The lattice parameter c of WSi2 (I4/mmm) depends on the share of Si replaced by Ge. The aim is a value of 7.993 Å, within 0.020 Å. The runs use PBEsol in the unnamed plane-wave code. Calculations are available only at 0, 25, 50, 75 and 100 %.

A first calculation at 0 % yields 7.816 Å.

A value that is too low came from the first run. That run used a setting at the end of the range. The remaining candidates all lie on one side. 50 % comes next. The result is 8.004 Å.

This value is close enough to the target. The search is complete.